# K2PtBr4 (P4/mmm): effective electron mass as controlled by biaxial strain in the (001) plane

The aim is to find the biaxial strain in the (001) plane at which K2PtBr4 (P4/mmm) has an effective electron mass of 0.690 mₑ (tolerance 0.005 mₑ). Calculations were run with PBEsol in CP2K. The available settings are limited to -2, -1, 0, +1 and +2 %.

The first run, at 0 %, gives 0.664 mₑ. Being too low, the first result leaves the direction open. A second run at −1 % returns 0.637 mₑ.

A straight line through the last two runs reaches the target at about +1.0 %. The nearest available setting is +1 %, which gives 0.691 mₑ. This is within the tolerance of the target, so the search ends here.